Take Bi2SeO2 (I4/mmm). We change its strain along [001] under uniaxial stress until the volume per atom is 17.874 Å³, within 0.010 Å³. The calculations are PBEsol+D3(BJ), done in SIESTA 5.4.2. Nothing between the listed points is computed. The available settings are -2.4, -1.6, -0.8 and 0 %.

Start with 0 %. The value comes out at 18.028 Å³.

Right now we are too high. From physics, stretching a crystal usually gives it more volume. So the next run should use -1.6 %. That run gives 17.872 Å³.

That is close enough to the target. The search took two runs.